This section finds the pressure giving ZnAlGaSe4 (I-4) a lattice parameter c of 10.817 Å, within 0.006 Å, using PBEsol calculations in the unnamed plane-wave code. Calculations are available only at 0, 0.5, 1 and 2 GPa.

At 0 GPa, the first calculation yields 10.881 Å.

0.5 GPa is chosen next. The value so far is too high, and pressure usually shortens the lattice parameters. The run with 0.5 GPa gives 10.848 Å.

Fitting a straight line to the last two results puts the target near 0.97 GPa. The run at 1 GPa, the closest available setting, gives 10.817 Å.

This is within the tolerance, and the search ends.